### HgF2 (fluorite): finding the biaxial strain in the plane normal to [001] that gives the wanted shortest interatomic distance

To find the biaxial strain in the plane normal to [001] at which the shortest interatomic distance of HgF2 (fluorite) comes to 2.417 Å, give or take 0.001 Å, I did a series of PBEsol runs in the unnamed plane-wave code. Runs are possible at -1.5, 0, +0.5 and +2 % and at no other settings.

First run: 0 %, result 2.398 Å. The result so far is too low. Since stretching a crystal usually moves its atoms apart, I moved to +2 %, which gives 2.416 Å. This meets the target of 2.417 Å within the tolerance, and I stopped after two runs.